## Which biaxial strain in the (001) plane gives GaIn3P4 (Cm) the wanted in-plane stress

The task is to find the biaxial strain in the (001) plane that gives GaIn3P4 (Cm) an in-plane stress of 1.15 GPa within 0.20 GPa. Each run is a PBE calculation in VASP 6.6.1. Only -1.5, -0.75, +0.75 and +1.5 % are available as settings for the runs.

At -0.75 %, the first calculation gives -0.87 GPa. So far the value is too low. The next setting follows from the fact that more stretching needs more tensile stress, which points to +0.75 %. Its result is 0.83 GPa. The last step went the right way but not far enough, so the next run is at +1.5 %, further along. It gives 1.62 GPa. The target of 1.15 GPa lies between the results for the neighbouring settings +0.75 % and +1.5 %, but neither is within the tolerance. The closer one is +0.75 %, at 0.83 GPa. A straight line between the two results reaches the target at about +1.05 %.